At what biaxial strain in the (0001) plane does the density of LuYO3 (P3m1) equal 7.62 g/cm³ to within 0.02 g/cm³? This is determined by PBE calculations in CP2K. Runs can be performed at 0, +1.2, +2.4 and +3.6 %, and at no other setting.

The first run, at +3.6 %, gives 7.50 g/cm³. It is known that stretching a crystal usually lowers its density. With the present value too low, the next run uses +2.4 % and gives 7.57 g/cm³. A straight line through the last two runs reaches the target at about +1.5 %. The nearest available setting is +1.2 %, which gives 7.65 g/cm³. Settings +1.2 % and +2.4 % are adjacent, and the target 7.62 g/cm³ falls between their results. Neither lies within the tolerance. Closest setting: +1.2 %, with 7.65 g/cm³. Estimated setting for the target, by linear interpolation: about +1.7 %.